For SnS (rock salt), the pressure is varied until the density is within 0.020 g/cm³ of 5.523 g/cm³. The runs use PBEsol in VASP 6.6.1. Results can be obtained for 0, 1.5, 3 and 4.5 GPa, and for no setting in between or beyond.

A first run at 0 GPa yields 5.282 g/cm³.

The value so far is too low. Since pressure raises the density, the next setting is 1.5 GPa, which gives 5.406 g/cm³.

From a straight line through the two latest points, the target lies at about 2.9 GPa. At 3 GPa, the nearest setting, the result is 5.522 g/cm³.

The result lies close enough to the target of 5.523 g/cm³, so no further run is needed.